# Finding the biaxial strain in the (001) plane at which Ta (bcc) reaches a given volume per atom

We wish to determine the biaxial strain in the (001) plane for which Ta (bcc) has a volume per atom of 18.490 Å³, allowing a tolerance of 0.010 Å³. Each trial is a calculation with CHGNet 0.3.0, carried out in the chgnet package. The search is restricted to the settings at which runs can be performed, namely -2, -1, 0, +1 and +2 %.

Starting at 0 %, we obtain 18.362 Å³. As the value found so far is too low and stretching a crystal usually gives it more volume, the search continues with +1 %. The result at this setting is 18.429 Å³. A linear estimate from the last two results places the target near +1.9 %. We therefore run at +2 %, the nearest setting available, and obtain 18.497 Å³. The result therefore meets the target within the tolerance. In total, three runs were needed.